Dependence of the density of WMoSe4 (P-6m2) on biaxial strain in the (0001) plane

This section determines, by PET-OMat-S+D3(BJ) calculations in UPET, the biaxial strain in the (0001) plane for which the density of WMoSe4 (P-6m2) is 7.73 g/cm³, within 0.03 g/cm³. Runs are restricted to the settings 0, +1.5, +3 and +4.5 %.

The first run, at 0 %, gives 8.29 g/cm³. At this stage the result was too high. It is known that stretching a crystal usually lowers its density. Accordingly, the search moved to +3 %, where the calculated value was 7.93 g/cm³. Drawing a straight line through the two latest results gives about +4.7 % for the target. The run is made at +4.5 %, the nearest available setting, and yields 7.75 g/cm³. As this is within the tolerance of the target value, no further runs were made. The search required three runs.